Determination of the biaxial strain in the (0001) plane giving a set density for ZrTiVN3 (P3m1)

Question: at which biaxial strain in the (0001) plane does the density of ZrTiVN3 (P3m1) reach 6.36 g/cm³, within 0.01 g/cm³? Answered by calculations with PBEsol in VASP 6.6.1. Given: calculations can be carried out at 0, +0.8, +1.6 and +2.4 % and at no intermediate or further setting.

At 0 %, the first run gives 6.53 g/cm³. Result so far: too high. Known relation: stretching a crystal usually lowers its density. Next setting accordingly: +0.8 %. Value: 6.47 g/cm³.

The last two runs, joined by a straight line, put the target near +2.27 %. Run at +2.4 %, the closest available: 6.36 g/cm³. This is within the tolerance, and the search ends.